Among 13 crystals that contain molybdenum, we look for one whose formation energy comes to -0.9979 eV/atom, with a tolerance of 0.0400 eV/atom. We compute the formation energy candidate by candidate, using MACE-MPA-0 in MACE 0.3.16.

Each candidate's mean nearest-neighbour distance is known from earlier calculations. The values are as follows.

```
candidate   structure  mean nearest-neighbour distance (Å)
ZrMoN2         P4/mmm                               2.2420
ZrCrMoN3         P3m1                               2.1464
HfTiMo2CN3       P3m1                               2.1754
MoSiGe             Cm                               2.6145
W3MoSi8          Cmmm                               2.6066
TiAl4Mo          P2/c                               2.6912
NbMoSi           P3m1                               2.4901
Ti3CoRuMo        P4mm                               2.6490
TaIrWMo         F-43m                               2.7515
NbMoCN            R3m                               2.1649
MoSiGe         P3_212                               2.6111
Zr3Ti3MoN7         Cm                               2.1525
MnMoN2       P6_3/mmc                               2.1044
```

Earlier results for crystals that contain molybdenum show that those with a larger mean nearest-neighbour distance mostly have a higher formation energy. I use this to guide the choice.

For the first candidate, W3MoSi8, we obtain -0.4007 eV/atom.

This is above the target, so we pick a crystal with a smaller mean nearest-neighbour distance next: ZrMoN2, with a mean nearest-neighbour distance of 2.2420 Å. It gives -0.9739 eV/atom.

This matches -0.9979 eV/atom within the tolerance, so the search ends here after two runs.